A search over pressure for a target mean nearest-neighbour distance in Al2InP3 (P3m1)

We want to find the pressure at which Al2InP3 (P3m1) has a mean nearest-neighbour distance of 2.3718 Å, to within 0.0030 Å. The calculations are done with GFN1-xTB in tblite 0.8.0. No settings other than 0, 2, 4, 6 and 8 GPa can be used for a run.

Run 1 is made at 8 GPa. Result: 2.3560 Å. Known from physics: pressure usually brings the atoms closer together. With the current value too low, the search moves to 6 GPa and obtains 2.3704 Å. This lies within the tolerance around the target of 2.3718 Å, so the search ends after two runs.